Finding the strain along [001] under uniaxial stress at which AlIn5P6 (P-4m2) reaches a target mean nearest-neighbour distance

Goal: find the strain along [001] under uniaxial stress that gives AlIn5P6 (P-4m2) a mean nearest-neighbour distance of 2.5425 Å, to within 0.0005 Å. Method: MACE-MPA-0 in MACE. Only -2.4, -1.2, 0, +1.2 and +2.4 % can be used as settings.

We start at -1.2 %. The result is 2.5379 Å. So far the value is too low. Physics helps here: stretching a crystal usually moves its atoms apart. The next run therefore uses +1.2 % and gives 2.5424 Å. The result lies within the tolerance, so the search is over.